We search 15 crystals of space group P1 for a density of 3.72 g/cm³, allowing 0.10 g/cm³. One candidate at a time is calculated with r2SCAN in the unnamed plane-wave code.

Each candidate comes with its mean atomic mass, which is already known:

```
candidate      mean atomic mass (u)
SiGe3N4O2                        33
Li8SeS3O16                       17
ScGa11Ge6O30                     36
PtSn3P2                         102
TaNbTe5Se3                      115
GeSn2TeSe3                       96
AlGa4InAs3P3                     62
ZnBeTeSe                         70
TaV3O10                          35
LuYAl6O12                        31
GaIn5As2P4                       76
CdCu2SnTe4                      109
ZnAu2GeTe2Se2                   118
Zn4Cd8Te4SeS7                    82
Ta5NbO15                         59
```

Earlier results hold a useful trend for crystals of space group P1. Their densities mostly rise with their mean atomic masses, so a higher mean atomic mass points to a higher density, and this guides the choice.

For the first candidate, ZnAu2GeTe2Se2, the result is 7.12 g/cm³. The value exceeds the target. A crystal with a lower mean atomic mass is next, ScGa11Ge6O30 with 36 u, and it gives 5.36 g/cm³. This is too high, so the next candidate has a lower mean atomic mass: LuYAl6O12, at 31 u. It gives 4.70 g/cm³. Too high, so we move to a lower mean atomic mass. For Li8SeS3O16, with 17 u, the result is 2.42 g/cm³. The search ends without a match. From the results so far and the rule that guided the search, the wanted crystal should have a mean atomic mass between 17 u and 31 u. None of the untried candidates falls in that range. The closest result is that of LuYAl6O12, with 4.70 g/cm³.